There are 9 films that contain antimony to choose from, and the goal is an electron affinity of 1.955 eV within 0.100 eV. Candidates are calculated in turn with SCAN in VASP. Before these calculations, the structures had been relaxed with r2SCAN.

Earlier calculations give the band gap for every candidate, listed below.

| candidate | crystal structure | film | band gap (eV) |
|---|---|---|---|
| Al2GaSb3(11-20) | P3m1 | 6.5 Å | 0.18 |
| Na3Sb(0001) | P6_3/mmc | 19.1 Å | 0.94 |
| In3SbAsP(010) | Cm | 6.5 Å | 0.61 |
| Ga2InSb3(100) | I-4m2 | 8.9 Å | 0.53 |
| Al4Sb3As(11-20) | R3m | 10.7 Å | 0.78 |
| In3SbAs2(100) | I-4m2 | 8.8 Å | 0.76 |
| AlGa2Sb2As(11-20) | P3m1 | 4.2 Å | 1.51 |
| NaSbO2(110) | C2/c | 9.2 Å | 2.16 |
| Ge2Sb2Te5(010) | Cm | 12.0 Å | 0.49 |

Earlier results for films that contain antimony show that those with a larger band gap mostly have a smaller electron affinity. That guides the choice of the next candidate.

First up is In3SbAs2(100). Its electron affinity comes out at 4.044 eV. That is too high, so the next pick has a larger band gap: AlGa2Sb2As(11-20), with 1.51 eV. It gives 3.728 eV. To bring the value down, the next candidate has a larger band gap: NaSbO2(110) (2.16 eV). The result is 2.051 eV. That matches the target within the tolerance, so the search stops with this crystal.